This section looks among 9 crystals that contain zinc for one whose bulk modulus lies within 5.0 GPa of 90.2 GPa. Each candidate was calculated in turn with LDA in CP2K.

Earlier calculations provide the following values of the formation energy for the candidates.

| candidate | formation energy (eV/atom) |
|---|---|
| Zn2Hg2SeS3 (P3m1) | −0.52 |
| MgZnO2 (R-3m) | −2.20 |
| ZnPbSe2 (R-3m) | −0.43 |
| ZnGeTe2 (R-3m) | −0.12 |
| ZnO (rock salt) | −1.53 |
| HgZnTe2 (P6_3mc) | −0.26 |
| ZnCdSe2 (P-4m2) | −0.60 |
| ZnCuAgGeS4 (I-4) | −0.53 |
| ZnS (zinc blende) | −0.95 |

In earlier results for crystals that contain zinc, those with a higher formation energy mostly had a lower bulk modulus. I relied on this when choosing the next candidate.

1. A first calculation for ZnPbSe2 gave 71.9 GPa.
2. To bring the value up, I chose ZnCdSe2, whose formation energy is lower at −0.60 eV/atom. Its result was 30.4 GPa.
3. The result for ZnCdSe2 moved away from the target, against the rule of thumb, so the formation energy is not all that counts. As the result was below the target, the next candidate needed a lower formation energy. ZnO, with −1.53 eV/atom, gave 204.3 GPa.
4. I estimated the required formation energy at about −0.92 eV/atom with a straight line through the last two points. ZnS, at −0.95 eV/atom, was the closest match left and gave 87.0 GPa.

That places the crystal within the tolerance, and the search among the candidates ended there.